This page tracks a search through 8 crystals that contain nitrogen for a net spin moment per atom of 0.67 μB within 0.03 μB, with each candidate calculated separately in ABINIT 10.8.3 at the PBE level.

Below is the density of states near the Fermi level of every candidate as obtained in earlier calculations.

| candidate | structure | DOS within 0.2 eV of the Fermi level (states/eV per atom) |
|---|---|---|
| TaCrN2 | Imm2 | 0.5 |
| MnIr3N | Pm-3m | 0.8 |
| CrN | rock salt | 1.0 |
| CrInCN | P4/mmm | 0.5 |
| Ta2NbCrN4 | P3m1 | 0.3 |
| CdCo3N | Pm-3m | 0.9 |
| Ta2MoN3 | P-62m | 0.6 |
| Ti2CrN3 | P-3m1 | 0.5 |

Among crystals that contain nitrogen, a higher density of states near the Fermi level has mostly gone together with a larger net spin moment per atom in earlier results. We use this to choose the next candidate.

A first calculation for Ti2CrN3 gives a net spin moment per atom of 0.39 μB.

Below target. A candidate with a higher density of states near the Fermi level is taken: Ta2MoN3, density of states near the Fermi level = 0.6 states/eV per atom, giving 0.07 μB.

The value for Ta2MoN3 moved against the expected direction, so the density of states near the Fermi level is not all that counts here. We proceed with the remaining candidates. Because the result is too low, we choose CdCo3N next, whose density of states near the Fermi level of 0.9 states/eV per atom is higher. Its value is 0.67 μB.

That matches the target of 0.67 μB closely enough, and this crystal is the one the search was after.